Calculations with PBE in VASP determine the thickness of a film with (100) faces that brings the work function of TaNbN2 (Imm2) to 4.27 eV within 0.01 eV. Runs are possible only at 4.4, 5.9, 7.4 and 8.9 Å.

At 4.4 Å: 4.00 eV. 7.4 Å is tried next, as the first run, made at the outermost setting, came out too low and left settings on one side only. Result: 4.24 eV. Right direction, not far enough. Next 8.9 Å: 4.27 eV. That matches 4.27 eV within tolerance, and the search stops here, after three runs.